This search aims to find which of 12 films that contain indium reaches a band gap of 1.424 eV, to within 0.090 eV. The calculations use r2SCAN in the unnamed plane-wave code, one crystal after another.

The table below gathers the mean nearest-neighbour distance of each candidate, taken from earlier calculations.

```
candidate         crystal structure    film  mean nearest-neighbour distance (Å)
GaInS3(11-20)                   R3c   6.4 Å                                 2.32
In2O3(11-20)                   R-3c   5.5 Å                                 2.08
La2InNi2(100)                P4/mbm  15.0 Å                                 2.70
YScInN3(100)                   Imm2   5.0 Å                                 2.22
AlInSbAs(11-20)                P3m1   8.6 Å                                 2.54
Hf2InPt2Sb(110)               I-42d   6.7 Å                                 2.70
Sc2InN3(10-10)                P-3m1  14.0 Å                                 2.15
Al2Ga3InSb6(010)                 Cm   6.6 Å                                 2.67
In2AsP(110)                   I-42d   8.6 Å                                 2.56
AlInO3(11-20)                   R3c   7.8 Å                                 1.90
MgHfIn2O6(11-20)              P-3m1   5.2 Å                                 2.05
AlInSbN(11-20)                 P3m1   7.7 Å                                 2.10
```

Past results for films that contain indium suggest that a larger mean nearest-neighbour distance mostly comes with a smaller band gap. The search leans on that tendency when picking candidates.

For Al2Ga3InSb6(010), the first crystal tried, the result is 0.272 eV. Since the value is below the target, the search moves to a crystal with a smaller mean nearest-neighbour distance, namely GaInS3(11-20) (2.32 Å), which gives 1.606 eV. Being too high, the result points towards a larger mean nearest-neighbour distance, so AlInSbAs(11-20) is tried next. Its mean nearest-neighbour distance is 2.54 Å, and it yields 1.499 eV. This is within the tolerance of the target value, so this crystal is the answer.